For RuSe2 (Pa-3), which pressure gives a change in volume per atom of -2.782 %? Within 0.100 % is close enough. Calculations with PBEsol in SIESTA will tell. Bear in mind that the runs are limited to 1.5, 3, 4.5 and 6 GPa.

To begin, we take 1.5 GPa. This yields -0.962 %. The first setting was the outermost one available. Its value was too high. So the remaining choices all lie on one side. We try 4.5 GPa next and obtain -2.761 %. That is close enough to -2.782 %. The search stops after two runs.